The question here is which of 14 sulfur-doped crystals has a substitution energy of 2.287 eV, within 0.200 eV. The substitution energy is calculated with PBE in VASP, one candidate at a time. From earlier calculations, the distance to the site's neighbours of each candidate is already known. Here they are:

| candidate | crystal structure | defect | mean distance to neighbours (Å) |
|---|---|---|---|
| GaB2P3 | I-4m2 | S-doped, cell of 30 atoms | 2.0610 |
| YSc5N6 | P2/m | S-doped, cell of 24 atoms | 2.4539 |
| Al6Sb2As3P | Cm | S-doped, cell of 24 atoms | 2.5009 |
| Al2Ga3As2P3 | Cm | S-doped, cell of 30 atoms | 2.4668 |
| Al3AsN2 | Imm2 | S-doped, cell of 30 atoms | 2.3802 |
| Mg2PCl | R3m | S-doped, +1.2% biaxial strain in the (0001) plane, cell of 28 atoms | 2.5024 |
| Ga2InSb3 | P3m1 | S-doped, cell of 24 atoms | 2.6433 |
| Hf4CN3 | Pm-3m | S-doped, cell of 32 atoms | 2.4570 |
| Si3Ge3N8 | R-3m | S-doped, cell of 28 atoms | 2.2094 |
| B2PN | Cm | S-doped, cell of 24 atoms | 1.9438 |
| In3AsPN | P3m1 | S-doped, cell of 24 atoms | 2.7384 |
| NiMoP | P-62m | S-doped, cell of 27 atoms | 2.2384 |
| AlIn5Sb4As2 | P3m1 | S-doped, cell of 48 atoms | 2.7400 |
| PdSe2 | Pa-3 | S-doped, cell of 24 atoms | 2.5027 |

What helps here is that, for sulfur-doped crystals, earlier results show a larger distance to the site's neighbours mostly going with a lower substitution energy. I picked candidates on that basis. First came S-doped Al3AsN2. Its substitution energy came out at -1.176 eV. Since the result is below the target, I moved to a smaller distance to the site's neighbours and took S-doped B2PN (1.9438 Å), which gave 2.176 eV. Since that is close enough to 2.287 eV, this crystal is the one the search was meant to find, and the search ends after two runs.